I look for the strain along [111] under uniaxial stress at which the Drude plasma energy of TiN (rock salt) comes to 7.49 eV, within 0.01 eV, using optB88-vdW in VASP 6.6.1. My calculations cover 0, +0.8, +1.6 and +2.4 % and nothing else.

I start at 0 %, which gives 7.57 eV.

At the extreme setting used first, the computed value is too high. The remaining settings lie on a single side, and +1.6 % is taken next. It gives 7.49 eV.

This is within the tolerance, so I stopped after two runs.